At which strain along [010] under uniaxial stress does In3AsP2 (C222) reach a volume per atom of 26.64 Å³, within 0.01 Å³? This is answered with PET-MAD-S 1.6 calculations in UPET. Only the settings 0, +0.5, +1 and +1.5 % are available for calculation.

A first calculation at 0 % gives 26.60 Å³.

The search has so far given a value that is too low. We used the fact that stretching a crystal usually gives it more volume to choose the next setting. That setting is +0.5 %. The result is 26.64 Å³.

The target is met within the tolerance. The search ends with this run.